We searched for the biaxial strain in the (110) plane that brings the volume per atom of K (bcc) to 70.3 Å³ within 0.1 Å³, using PBEsol in the unnamed code. No setting other than -2.4, -1.6, -0.8 and 0 % can be run.

The first run, at 0 %, gives 71.0 Å³. So far the result is too high, and stretching a crystal usually gives it more volume. The search therefore moves to -0.8 %, with 70.4 Å³. The target, 70.3 Å³, is met within tolerance, and the search ends.